On the maximum atomic spin moment of crystals of space group R-3c and the choice of a crystal with a set value

Which of 12 crystals of space group R-3c comes to a maximum atomic spin moment of 7.00 μB, within 0.20 μB, was determined through successive PBE+U calculations in VASP, one candidate per run.

The volume per atom of each candidate is known from earlier calculations and is listed in the following table.

| candidate | volume per atom (Å³) |
|---|---|
| Ba3MnCrO6 | 15.52 |
| Sr3TiFeO6 | 13.93 |
| Be2CoO3F | 12.44 |
| Eu2Al3Cd6 | 24.07 |
| Cd3FeCoO6 | 12.70 |
| Ca3NiIrO6 | 12.35 |
| Gd2Tl3Au6 | 23.84 |
| Eu3Mo2O9 | 13.64 |
| CaMn3PtO6 | 12.48 |
| Ba3MnCoO6 | 14.89 |
| Sr3CrNiO6 | 13.47 |
| Sr3LiVO6 | 13.57 |

In earlier results for crystals of space group R-3c, the volume per atom and the maximum atomic spin moment mostly rise together, and this relation guided which candidate came next.

The first candidate is Cd3FeCoO6, whose maximum atomic spin moment comes out as 4.25 μB. The value being too low, the search turns to Ba3MnCrO6, which has a larger volume per atom (15.52 Å³). Its calculated value is 4.28 μB. The result lies below the target, and the search moves to a larger volume per atom. For Gd2Tl3Au6 (23.84 Å³) the calculation yields 6.93 μB. Its result meets the target of 7.00 μB within the tolerance, which identifies it as the crystal sought.